We sought the share of Te replaced by Se at which the lattice parameter a of MgCdTe2 (I-42d) reaches 6.1080 Å, within 0.0200 Å. The lattice parameter a was calculated with PBEsol in VASP 6.6.1. Only 0, 25, 50, 75 and 100 % are available as settings for the runs.

The run at 100 % gives 6.0014 Å.

An extreme setting was tried first. It gave a value that was too low, which left settings on one side only. The second run, with 75 %, gave 6.1185 Å.

With 6.1185 Å at 75 %, the target is met after two runs.

From interpolation between the runs, we estimate that 6.1080 Å is met exactly at about 77.2 %.